The search concerns 12 crystals of space group Amm2, of which one with a net spin moment per atom of 2.2 μB (within 0.1 μB) is wanted. Each net spin moment per atom is calculated separately with PBEsol in VASP 6.6.1. Prior to these calculations, the structures had been relaxed with PBE.

Earlier calculations give the following values of the density of states near the Fermi level for the candidates.

```
candidate    DOS within 0.2 eV of the Fermi level (states/eV per atom)
Zr2VRu3Si3                                                        0.66
MnFeCoPt                                                          0.81
FeCoB2                                                            0.65
Fe3CoNiPd                                                         0.89
VMoO5                                                             0.37
MgFeSn2H6                                                         0.28
MnFeCoNi                                                          0.95
Co9Cu                                                             0.81
Fe3CoNiPt                                                         0.92
FeNiB2                                                            0.42
TiAl2CoPt2                                                        0.76
Co2Cu3AgSn2                                                       0.72
```

For crystals of space group Amm2, a higher density of states near the Fermi level has mostly been found together with a larger net spin moment per atom. The next candidate is chosen on this basis. The first candidate is VMoO5, for which a net spin moment per atom of 0.1 μB is obtained. The result falls short of the target, and a candidate with a higher density of states near the Fermi level is therefore chosen, namely Fe3CoNiPd (0.89 states/eV per atom). It yields 1.8 μB. This is too low, so a crystal with a higher density of states near the Fermi level is taken next: MnFeCoNi, with 0.95 states/eV per atom. It gives 2.1 μB. With this result, the search is concluded. This crystal meets the target.